The question was what share of Se replaced by Te brings the volume per atom of TlBiSe2 (R-3m) to 28.9 Å³, give or take 0.2 Å³. I searched for the answer with PBEsol in VASP. The settings available to me are 0, 25, 50, 75 and 100 %, and nothing in between.

My first run, at 75 %, gave 32.4 Å³. That is too high, and from one run I couldn't tell which way to go, so I tried 50 % next. It gave 31.0 Å³.

The last step went the right way but not far enough, so I went on to 0 %. It gave 28.8 Å³. This meets the target of 28.9 Å³ within the tolerance, and I ended the search after three runs.